To find the pressure that gives TaNb4N5 (R-3m) a lattice parameter a of 3.110 Å (within 0.002 Å), I ran VASP with r2SCAN+rVV10 at several settings. The calculations can only be done at 0, 4, 8, 12 and 16 GPa, so those are the values to pick from.

At 0 GPa, the result was 3.135 Å. The value so far is too high. We know that pressure usually shortens the lattice parameters. So I tried 4 GPa next. It gives 3.123 Å. A straight line through the last two runs reaches the target at about 8.3 GPa. The nearest available setting is 8 GPa. It gave 3.111 Å. This lies within the tolerance of the target. The search took three runs.